The aim is to identify which of 12 crystals that contain gallium has a volume per atom of 24.234 Å³ within 0.700 Å³. Candidates are calculated one after another with RPBE in VASP 6.6.1.

For all candidates, the mean atomic mass is available in advance, as listed below.

| candidate | structure | mean atomic mass (u) |
|---|---|---|
| AlGaO3 | R-3 | 28.9 |
| GaInTe2 | P4/mmm | 109.9 |
| GaP | zinc blende | 50.3 |
| GaSb | zinc blende | 95.7 |
| Hf2Ga3Au3 | Amm2 | 144.6 |
| Ga2Pt | antifluorite | 111.5 |
| LiGa2 | fluorite | 48.8 |
| GaInAsP | P3m1 | 72.6 |
| Ga3AlAs4 | P-43m | 67.0 |
| GaAs | zinc blende | 72.3 |
| GaN | zinc blende | 41.9 |
| Ga2PN | P-4m2 | 46.1 |

The choice of candidates is guided by earlier results for crystals that contain gallium, in which a higher mean atomic mass mostly goes with a larger volume per atom. As the first candidate, GaInAsP is calculated, and its volume per atom comes out as 25.880 Å³. The last result exceeds the target. A candidate with a lower mean atomic mass is therefore calculated: Ga3AlAs4 (67.0 u), which yields 24.365 Å³. This is within the tolerance around the target of 24.234 Å³, so this crystal is the one sought. The search is ended after two runs.